# Tuning the minimum direct gap of ZnS (zinc blende) by biaxial strain in the (001) plane

The target is a minimum direct gap of 4.184 eV for ZnS (zinc blende), with a tolerance of 0.010 eV. The setting varied is biaxial strain in the (001) plane, and each point is calculated with PBE0@PBE in GPAW. The calculations start from structures that had already been relaxed with LDA. Only -2, -1, 0, +1 and +2 % can be used as settings for the runs.

At 0 %, the first calculation yields 4.286 eV.

The value is too high, but a single point gives no direction. At +1 % the result is 4.191 eV. That matches the target of 4.184 eV within the tolerance, and the search stops here.